**TaW7 (C2/m): finding the biaxial strain in the (001) plane that gives a chosen density**

The task is to find the biaxial strain in the (001) plane that gives TaW7 (C2/m) a density of 18.929 g/cm³, to within 0.020 g/cm³. The density is calculated with PBE in CP2K 2026.2. The settings open to calculation are -2.25, -1.5, -0.75 and 0 %.

A first calculation at 0 % gives 18.776 g/cm³. The value so far is too low. It is known that stretching a crystal usually lowers its density. The next setting is therefore −1.5 %, on the side this points to. It gives 19.077 g/cm³. The last two runs define a straight line. It meets the target at roughly −0.76 %, so the next run is at −0.75 %. The value is 18.930 g/cm³. This value is close enough to the target of 18.929 g/cm³. No further run is needed.